The aim was to find the pressure at which the mean nearest-neighbour distance of WS2 (R3m) reached 2.4087 Å, within 0.0005 Å. This was determined by calculations with MACE-MPA-0+D3(BJ) in MACE. Only the settings 0, 1.5, 3 and 4.5 GPa were open to calculation.

The search began at 3 GPa, where the calculation gave 2.4020 Å. The result up to this point was too low. Because pressure usually brings the atoms closer together, the setting was changed to 1.5 GPa. This gave 2.4056 Å. A straight line through the last two runs reached the target at about 0.2 GPa. The nearest available setting, 0 GPa, gave 2.4090 Å. The result lay within the tolerance around the target of 2.4087 Å, so no further run was made.